Search among crystals of space group P4/mmm that contain oxygen for a target band gap

Starting from 13 crystals of space group P4/mmm that contain oxygen, candidates were calculated one by one with r2SCAN+rVV10 in VASP to find one with a band gap of 0.6 eV, within 0.1 eV.

The table below lists the formation energy of the candidates, taken from earlier calculations.

| candidate | formation energy (eV/atom) |
|---|---|
| NaLaSn2O6 | -2.4585 |
| NaYSn2O6 | -2.3648 |
| NaScSn2O6 | -2.1406 |
| ZnCdO2 | -1.1972 |
| MgScNO | -2.6064 |
| SrZr2PbO6 | -3.2089 |
| SrMgO2 | -2.6655 |
| ZrTiPb2O6 | -2.6969 |
| LuMgNO | -2.4862 |
| Ba2TiPbO6 | -2.7565 |
| HfTiPb2O6 | -2.7622 |
| LaMgNO | -2.0095 |
| BaSrZr2O6 | -3.6868 |

Among crystals of space group P4/mmm that contain oxygen, a higher formation energy mostly went with a smaller band gap in earlier results, and the search made use of this.

The first candidate was HfTiPb2O6, with a band gap of 2.0 eV. The result was above the target, and the next candidate was chosen with a higher formation energy. This was LaMgNO (-2.0095 eV/atom), which gave 0.6 eV. This crystal satisfied the target within the tolerance, and no further candidates were checked.